The pressure at which La2ScInO6 (P2_1/c) attains an effective electron mass of 0.646 mₑ, within 0.010 mₑ, is sought through calculations with PBEsol in the unnamed plane-wave code. Results are available solely for 0, 3, 6 and 9 GPa.

At 0 GPa the result is 0.595 mₑ.

With the first run at the end of the range already too low, the remaining candidates lie on one side. Of these, 3 GPa comes next and gives 0.617 mₑ.

A linear estimate places the target at about 7.0 GPa. The run at the nearest setting, 6 GPa, yields 0.651 mₑ.

This is within the tolerance of the target, and the search ends.

The runs described above are listed below in the order performed.

```
pressure (GPa)  electron mass (mₑ)
0                            0.595
3                            0.617
6                            0.651
```